### Al (fcc): share of Al replaced by Ni needed for a chosen lattice parameter a

For Al (fcc), the share of Al replaced by Ni is varied until the lattice parameter a is 4.0069 Å within 0.0300 Å. Each run is a PBEsol calculation in VASP 6.6.1. Runs are possible only at 0, 25, 75 and 100 %.

The first run, at 100 %, gives 3.4610 Å. First run at an end of the range: too low. Remaining settings all lie on one side, and 75 % is next, with 3.5188 Å. Not far enough yet. The next run, further along at 25 %, gives 3.8134 Å. The last change moved toward the target without reaching it, so 0 % is next and gives 4.0197 Å. This is within the tolerance, so the search ends.

Table of these runs, chronological:

```
share replaced (%)	a (Å)
100	3.4610
75	3.5188
25	3.8134
0	4.0197
```